The runs below search for the pressure that gives CsPbI3 (cubic perovskite) a minimum direct gap of 0.989 eV, allowing 0.020 eV either way. They were done with PBEsol+D3 in GPAW 26.7.0. The settings covered by the runs are 0, 0.5, 1 and 2 GPa. No other settings can be checked with this data.

At 0.5 GPa, the first calculation gives 0.955 eV.

That is too low, but one result alone does not tell which way to move. So the next run is at 2 GPa, which gives 0.722 eV.

That moved away from the target. The search therefore turns to 0 GPa, on the other side, which gives 1.039 eV.

Between the neighbouring settings 0 GPa and 0.5 GPa, the result passes through the target of 0.989 eV. Neither of the two results is within the tolerance, however, so no setting is accepted. The closest result comes from 0.5 GPa and is 0.955 eV. A linear estimate places the target at about 0.30 GPa.